Task: among 12 crystals that contain aluminium, find one with a band gap of 4.91 eV, within 0.10 eV. Method: PBE+SOC. Program: GPAW. One candidate per run. Before these calculations, the structures had been relaxed with PBEsol. The table gives the known mean atomic mass of each candidate.

| candidate | structure | mean atomic mass (u) |
|---|---|---|
| Al2AsP | R3m | 40 |
| Al3Ni | I4/mmm | 35 |
| Ti4AlInC2 | P-6m2 | 45 |
| ScAlGa2N4 | P-42m | 33 |
| Sc2AlAs3 | P-6m2 | 57 |
| AlGa2As3 | Cc | 65 |
| AlGaAsN | P3m1 | 46 |
| Al3GaO6 | R3 | 25 |
| GaAlN2 | P3m1 | 31 |
| Lu2AlAs3 | P-6m2 | 100 |
| AlInP2 | R3m | 51 |
| Al3SbAs2 | P3m1 | 59 |

Earlier data on crystals that contain aluminium: mean atomic mass and band gap mostly move in opposite directions. So a higher mean atomic mass points to a smaller band gap. This guides the selection.

1. First candidate: Al3Ni. Its band gap comes out at 0.00 eV.
2. This is too low. The next choice is Al3GaO6, whose mean atomic mass is lower, at 25 u. It gives 4.86 eV.

The result is within the tolerance. This crystal is the answer. The search took two runs.